This section asks what biaxial strain in the (10-10) plane brings the volume per atom of LaYScAlO6 (R3) to 12.30 Å³. A tolerance of 0.02 Å³ applies, and the calculations use PBE in VASP. Calculations are available only at 0, +0.8, +1.6 and +2.4 %.

The first setting tried is +0.8 %. It gives 12.17 Å³. So far the value is too low. The relevant fact is that stretching a crystal usually gives it more volume. Accordingly, +2.4 % is tried next. Its result is 12.43 Å³. Fitting a straight line through the last two runs suggests about +1.60 %. At +1.6 %, the nearest available setting, the value is 12.30 Å³. This meets the target of 12.30 Å³ within the tolerance. Three runs were needed in total.